# Minimum direct gap across crystals of space group Cmmm that contain oxygen: finding a crystal with a set value

We are given 8 crystals of space group Cmmm that contain oxygen and need one with a minimum direct gap of 3.758 eV, to within 0.070 eV. Candidates are calculated one by one using PW91 in VASP. The crystal structures used here had previously been relaxed with PBE.

We start from the mean atomic mass, which is known for all candidates:

| candidate | mean atomic mass (u) |
|---|---|
| HfSiO4 | 45.1 |
| ZrHfO4 | 55.6 |
| ZrTi3O8 | 30.2 |
| ZrSiO4 | 30.6 |
| Ta2O5 | 63.1 |
| ZrHf3O8 | 62.9 |
| SiGeO4 | 27.5 |
| SnSiO4 | 35.1 |

For crystals of space group Cmmm that contain oxygen, a higher mean atomic mass mostly goes with a larger minimum direct gap, as earlier results show. We use this to choose.

1. For ZrTi3O8, the first candidate, the result is 1.992 eV.
2. To bring the value up, the next candidate has a higher mean atomic mass: ZrHf3O8 (62.9 u). It returns 3.731 eV.

The search ends with ZrHf3O8 at 3.731 eV, after two runs.